## Finding a wanted volume per atom among crystals of three elements

Among 14 crystals of three elements, you look for a volume per atom of 22.463 Å³, with a tolerance of 0.800 Å³. The calculations run one by one in the chgnet package with CHGNet 0.3.0. For each candidate you already know the mean atomic mass, as listed here.

| candidate | structure | mean atomic mass (u) |
|---|---|---|
| NaLaO2 | I4_1/amd | 48 |
| Nb2MoO8 | Cmm2 | 37 |
| GeSnSe2 | Cm | 87 |
| AlAgO2 | P6_3/mmc | 42 |
| Zr2V3N5 | R-3m | 41 |
| Ge2Sb2Te5 | Cm | 114 |
| ZnRh2O4 | spinel | 48 |
| CeSO | half-Heusler | 63 |
| GaCo4Ge3 | R3 | 65 |
| CdNi2O4 | I4_1/amd | 42 |
| Ba3PbO | Pm-3m | 127 |
| AlBP2 | P-4m2 | 25 |
| Ca6TiO8 | Fm-3m | 28 |
| LaPd2Si2 | I4/mmm | 82 |

We pick candidates with a simple rule that holds for crystals of three elements: a higher mean atomic mass usually comes with a larger volume per atom.

CdNi2O4 comes first, with a volume per atom of 11.563 Å³. Too low, so you choose GeSnSe2, whose mean atomic mass is higher at 87 u. The calculation gives 26.256 Å³. A straight line through the two latest results reaches the target at a mean atomic mass of about 75 u. The best match left is LaPd2Si2 (82 u), and it yields 18.508 Å³. None of the untried candidates has a mean atomic mass between 82 u and 87 u, the range that the results and the search rule point to. The search therefore ends without a match after three runs. The closest value comes from GeSnSe2: 26.256 Å³.